# A screen of crystals that contain chlorine for a given band gap

The question here is which of the 14 crystals that contain chlorine comes to a band gap of 6.2 eV, to within 0.2 eV. Calculations are done one candidate at a time, with r2SCAN in VASP.

Earlier calculations give the following values of formation energy for the candidates:

| candidate | structure | formation energy (eV/atom) |
|---|---|---|
| Rb2ZnNiCl6 | P-3m1 | -1.65 |
| Ca2CuCl2O2 | I4/mmm | -2.34 |
| Mg2FeCl6 | Fm-3m | -1.03 |
| TlPbCl3 | Pnma | -1.31 |
| CsInCl3 | cubic perovskite | -1.67 |
| Rb2ICl | P4/mmm | -1.98 |
| AgCl | CsCl type | -0.50 |
| TiSnCl6 | Fm-3m | -1.43 |
| MgZnAsCl | P3m1 | -0.67 |
| Cs2AuPCl6 | P4/mmm | -1.19 |
| Rb4ZnHgCl8 | Pm | -1.76 |
| La2Br3Cl3 | P-3 | -2.61 |
| KSrCl3 | P4/mbm | -2.54 |
| CaClF | P6_3/mmc | -3.44 |

Among crystals that contain chlorine, a higher formation energy has mostly gone with a smaller band gap in earlier results. The search used this as a guide.

The search begins with TlPbCl3, whose band gap comes out at 3.3 eV. With the result too low, the next choice is KSrCl3, which has a lower formation energy (-2.54 eV/atom). The calculation gives 5.4 eV. As the result falls short of the target, the next candidate has a lower formation energy. La2Br3Cl3 (-2.61 eV/atom) yields 3.9 eV. The result for La2Br3Cl3 moved away from the target, against the rule of thumb, so formation energy does not decide the matter on its own. The search continues. To bring the value up, a candidate with a lower formation energy is needed. CaClF, whose formation energy is -3.44 eV/atom, gives 6.2 eV. The search ends with this crystal, whose result is within the tolerance.